## Screening films with (100) faces that contain molybdenum for a chosen surface energy

Among 14 films with (100) faces that contain molybdenum, I searched for one with a surface energy within 0.07 J/m² of 2.65 J/m², calculating the candidates one at a time with r2SCAN in the unnamed plane-wave code.

The following table shows, for every candidate, the mean nearest-neighbour distance known from earlier calculations.

| candidate | crystal structure | film | mean nearest-neighbour distance (Å) |
|---|---|---|---|
| Al3Ru4Mo(100) | I4/mmm | 8.5 Å | 2.5377 |
| TaMoO4(100) | Cmmm | 10.4 Å | 1.9619 |
| TaMo(100) | Cmmm | 9.7 Å | 2.6772 |
| NbW2Mo3(100) | C2/m | 19.0 Å | 2.6929 |
| WMoSi4(100) | Cmmm | 4.5 Å | 2.5171 |
| W5Mo2(100) | Fmmm | 4.7 Å | 2.5447 |
| W2MoSi6(100) | C2/m | 15.6 Å | 2.5558 |
| MoSiGe(100) | I4mm | 11.5 Å | 2.5896 |
| VMoC(100) | I-4m2 | 4.2 Å | 2.0641 |
| Ti2MoGe2(100) | P4/mbm | 13.2 Å | 2.5597 |
| NbMo5(100) | P2/m | 11.0 Å | 2.6083 |
| CoMo2S4(100) | C2/m | 11.3 Å | 2.2731 |
| Ag2Mo3(100) | C2/m | 6.8 Å | 2.5462 |
| Ti2Mo2CN(100) | I-4m2 | 6.4 Å | 2.0070 |

For films with (100) faces that contain molybdenum, earlier results indicate that a larger mean nearest-neighbour distance mostly goes with a higher surface energy, and I chose the candidates with this in mind.

A first run for Ag2Mo3(100) gives 2.87 J/m². Too high, so I looked for a smaller mean nearest-neighbour distance and took WMoSi4(100) (2.5171 Å). The result is 2.33 J/m². Too low, so I looked for a larger mean nearest-neighbour distance and took W5Mo2(100) (2.5447 Å). The result is 4.03 J/m². That is too high, so I turned next to a crystal with a smaller mean nearest-neighbour distance: Al3Ru4Mo(100), whose mean nearest-neighbour distance is 2.5377 Å. It gives 2.63 J/m². This crystal is the one I was looking for.